Which of 15 crystals of four elements has a band gap of 0.6 eV, within 0.1 eV? The band gap is computed one candidate at a time with WC in FLEUR MaX-R8.1. All structures had been relaxed with PBEsol before these runs.

Each candidate's mean atomic mass is known in advance:

\begin{tabular}{lr}
\hline
candidate & mean atomic mass (u) \\
\hline
Fe3Ni5Pt3Ir (Pmmm) & 103 \\
Al2GaInO6 (P-3m1) & 33 \\
Cu2AgAuSn2 (I4mm) & 112 \\
MnWAsP (P3m1) & 86 \\
AlFeNiIr (Pmmm) & 83 \\
CaHf2PbO6 (P4/mmm) & 70 \\
AlGa2BN4 (P-42m) & 29 \\
YSc3In2N6 (C2/m) & 45 \\
La3Al2FeO9 (P4/mmm) & 45 \\
Mg2ZnCdO4 (Pm) & 36 \\
AlBBiAs (R3m) & 80 \\
Mn2ZnNi4Ge (C2/m) & 60 \\
GaBSbP (P3m1) & 58 \\
ScAl2InN4 (P3m1) & 34 \\
La2AlGaO6 (P4/mmm) & 47 \\
\hline
\end{tabular}

Among crystals of four elements, those with a higher mean atomic mass have mostly had a smaller band gap in earlier results. That guides which candidate to try. Starting with ScAl2InN4: 1.6 eV. Too high. A higher mean atomic mass should help, so GaBSbP (58 u) comes next and yields 0.6 eV. That is the one, so no further candidates need to be checked.